## The minimum direct gap of SnS2 (P6_3mc) as a function of the number of layers

This search aims to find the number of layers at which SnS2 (P6_3mc) attains a minimum direct gap of 1.512 eV, to within 0.020 eV, using LDA calculations in FLEUR. The calculations start from structures that had already been relaxed with PBE+D3(BJ). Only the settings 1, 2, 3 and 4 layers were available for the calculations, and any answer must be drawn from them.

A first calculation at 4 layers gives 1.350 eV. With the first run at a limit of the range and its value too low, the search could move in one direction only. It turned next to 3 layers, and the result was 1.404 eV. The last step went the right way but not far enough, so the next run is at 1 layer, further on. It gives 1.668 eV. The target lies between the results at 1 layer and 3 layers, so the next run is at 2 layers, between the two. It gives 1.500 eV. The value is therefore acceptable, and the search concludes after four runs in total.